## Finding a target lattice parameter c among crystals of space group I4/mmm that contain aluminium

We search among 8 crystals of space group I4/mmm that contain aluminium for one with a lattice parameter c of 8.194 Å within 0.100 Å, computing one candidate after the other with WC in GPAW.

The mean atomic mass is known beforehand for every candidate, as the table shows.

```
candidate  mean atomic mass (u)
Al2Cu                        39
Al2Fe                        37
TaAl2Pt                     107
TiTaAl2                      71
Al2Ru                        52
TaAl2Cu                      75
Al2Mo                        50
TiAl2                        34
```

For crystals of space group I4/mmm that contain aluminium, earlier results link a higher mean atomic mass mostly to a smaller lattice parameter c. We pick candidates with this in mind. A first calculation for Al2Cu yields 11.347 Å. Too high, so we turn to a higher mean atomic mass and pick TaAl2Pt (107 u). The result is 7.818 Å. The result falls short of the target. Next comes TiTaAl2, whose mean atomic mass is lower at 71 u, and it yields 8.157 Å. This meets the target 8.194 Å, so this crystal is the one we look for. The search ends after three runs.